Which of 9 crystals of the NiAs type has a Debye temperature of 754 K, to within 20 K? We calculate the Debye temperature with PET-OMat-S in UPET, one candidate at a time. For each candidate, the table lists the mean nearest-neighbour distance from earlier calculations.

| candidate | mean nearest-neighbour distance (Å) |
|---|---|
| CoCu | 2.4910 |
| NbN | 2.2294 |
| CoAg | 2.7098 |
| NiGe | 2.4362 |
| MoC | 2.2058 |
| InBi | 3.1775 |
| NbP | 2.5543 |
| RhPb | 2.7840 |
| TiAs | 2.6097 |

Among crystals of the NiAs type, a larger mean nearest-neighbour distance has mostly gone together with a lower Debye temperature in earlier results, and this guides our choice.

First we calculate InBi and find 91 K. Too low, then, and so the next candidate should have a smaller mean nearest-neighbour distance. We take MoC (2.2058 Å) and find 764 K. This is the crystal we were looking for, and the search ends here after two runs.